The question is simple to state: what thickness of a film with (10-10) faces gives Sc2In (P6_3/mmc) a mean nearest-neighbour distance of 2.9456 Å, to within 0.0010 Å? Calculations with PET-MAD-S 1.6 in UPET provide the answer. I can only run the calculation at the following settings: 4.3, 8.6, 13 and 17.3 Å.

At 8.6 Å the calculation gives 2.9515 Å. The value is too high. With only one run I cannot tell in which direction to move, so I try 17.3 Å next and obtain 2.9685 Å. That moved the value away from the target, so I turn around and go to 4.3 Å, which gives 2.9455 Å. That meets the tolerance, and the search is complete.